# Search across crystals that contain molybdenum for a given volume per atom

Among 11 crystals that contain molybdenum, we look for one whose volume per atom lies within 0.30 Å³ of 15.79 Å³. The calculations use MACE 0.3.16 at the MACE-MPA-0 level, one candidate at a time.

Below, the candidates are listed together with their mean atomic mass, which is known beforehand.

```
candidate      structure  mean atomic mass (u)
NbMoC             P4/nmm                  67.0
WMo6                 R-3                 108.5
WMo2N3             P-6m2                  69.6
CrNi6Mo             Pmm2                  62.5
Hf2TiMoSi4          Pmm2                  76.6
Ta5Mo3            P4/mmm                 149.1
CeMoSi            P4/nmm                  88.1
Ba2FeMoSe6          I4/m                  90.0
Re3MoO12          P4/mmm                  52.9
NiMoSi      half-Heusler                  60.9
TaRuWMo            F-43m                 140.5
```

The search draws on a trend seen in earlier results for crystals that contain molybdenum, where a higher mean atomic mass mostly comes with a larger volume per atom.

1. First, Ta5Mo3 is calculated, giving 17.17 Å³.
2. The result lies above the target. We therefore move to a lower mean atomic mass and try TaRuWMo (140.5 u), which gives 15.89 Å³.

As this falls within the tolerance, the search ends with this crystal after two runs.